## Finding a target maximum atomic spin moment among films that contain chromium

Among 11 films that contain chromium, I searched for one with a maximum atomic spin moment within 0.030 μB of 3.177 μB, calculating the candidates one at a time with LDA in VASP 6.6.1. All calculations start from structures that I relaxed earlier with PBEsol.

For each candidate, the density of states near the Fermi level is already known from earlier calculations. I collect these values in the following table.

| candidate | crystal structure | film | DOS within 0.2 eV of the Fermi level (states/eV per atom) |
|---|---|---|---|
| Cr2SbTe(11-20) | P-6m2 | 8.0 Å | 0.6 |
| ZnCrTe2(11-20) | R-3m | 3.9 Å | 0.4 |
| Ti2Cr2BiSb3(10-10) | – | 14 Å, Bi at the surface | 0.6 |
| Ti2Cr2Sb3As(10-10) | – | 14 Å, As at the surface | 0.7 |
| CrPtTe2(11-20) | P-3m1 | 8.3 Å | 0.7 |
| Ta6Cr4C5(11-20) | – | 8 Å, Cr at the surface | 0.8 |
| CrSn2(0001) | P6_422 | 7.4 Å | 0.8 |
| Ti2Cr2Sb3P(10-10) | – | 14 Å, P at the surface | 0.7 |
| CrCo2Si(110) | Heusler | 7.9 Å | 1.2 |
| TiCrSb2(10-10) | P-3m1 | 14.0 Å | 0.6 |
| TiCrN2(110) | P4/mmm | 8.3 Å | 0.7 |

For films that contain chromium, earlier results indicate that a higher density of states near the Fermi level mostly goes with a smaller value of maximum atomic spin moment, and I chose the candidates with this in mind.

The first candidate is TiCrN2(110), and its maximum atomic spin moment comes out as 2.316 μB. Since the result is too low, the next candidate has a lower density of states near the Fermi level. I chose ZnCrTe2(11-20) (0.4 states/eV per atom), which gives 3.634 μB. The result lies above the target, so the next candidate was Cr2SbTe(11-20), with a higher density of states near the Fermi level of 0.6 states/eV per atom. Its result is 3.175 μB. So this is the crystal that the search was meant to find, reached after three runs.